In this example we want to find the pressure at which the lattice parameter a of Ba2TiSnO6 (P4/mmm) comes to 4.0436 Å, within 0.0020 Å. We answer this with calculations using r2SCAN in VASP. Only 0, 2, 4 and 6 GPa are available as settings for the runs, and any answer must be chosen from among them.

To get started, we calculate at 0 GPa and obtain 4.0742 Å.

Because the current value is too high, we need to push it the other way. Here a basic physical fact helps: pressure usually shortens the lattice parameters. Following it, we choose 4 GPa and obtain 4.0435 Å.

The result lies within the tolerance, which means the search is finished. Reaching 4.0436 Å took two runs.